**How a crystal with a target maximum zone-centre phonon frequency without LO shift is picked out from crystals of space group P-3m1**

The task is to find which of 12 crystals of space group P-3m1 has a maximum zone-centre phonon frequency without LO shift of 256 cm⁻¹, within 20 cm⁻¹. For this, the maximum zone-centre phonon frequency without LO shift of one candidate after another is calculated with SevenNet-l3i5, using SevenNet.

The bulk modulus of each candidate is known from earlier calculations and is listed in the following table.

```json
[
  {"candidate": "AlInCu2S4", "bulk modulus (GPa)": 66},
  {"candidate": "Cr3NiAs4", "bulk modulus (GPa)": 108},
  {"candidate": "LaYFe2O6", "bulk modulus (GPa)": 147},
  {"candidate": "Ag3Bi2SbSe6", "bulk modulus (GPa)": 56},
  {"candidate": "CoCu3Sn4", "bulk modulus (GPa)": 91},
  {"candidate": "Ag3Bi2SbTe6", "bulk modulus (GPa)": 47},
  {"candidate": "Hf2TaC3", "bulk modulus (GPa)": 266},
  {"candidate": "Zn2SnTeSe2", "bulk modulus (GPa)": 54},
  {"candidate": "TiNb2N3", "bulk modulus (GPa)": 274},
  {"candidate": "HfTi2CN2", "bulk modulus (GPa)": 231},
  {"candidate": "YScAl2O6", "bulk modulus (GPa)": 179},
  {"candidate": "Ag3Bi2SbS6", "bulk modulus (GPa)": 61}
]
```

The choice of candidates can be guided by earlier results for crystals of space group P-3m1. In those, the maximum zone-centre phonon frequency without LO shift was mostly higher when the bulk modulus was higher.

To begin with, the maximum zone-centre phonon frequency without LO shift of YScAl2O6 is calculated. It is 752 cm⁻¹. A lower bulk modulus should bring the value down, so Ag3Bi2SbTe6 is chosen, with 47 GPa. Its result is 132 cm⁻¹. From the last two results, a straight line suggests a bulk modulus of about 73 GPa. The candidate closest to this is AlInCu2S4, with 66 GPa, and a value of 429 cm⁻¹ is found. This result is too high, so a crystal with a lower bulk modulus is chosen next: Zn2SnTeSe2, whose bulk modulus is 54 GPa. It gives 133 cm⁻¹. The value is too low. The next candidate is therefore Ag3Bi2SbS6, whose bulk modulus of 61 GPa is higher, and 249 cm⁻¹ is found for it. Since the result is close enough to the target, 256 cm⁻¹, this crystal is taken as the answer.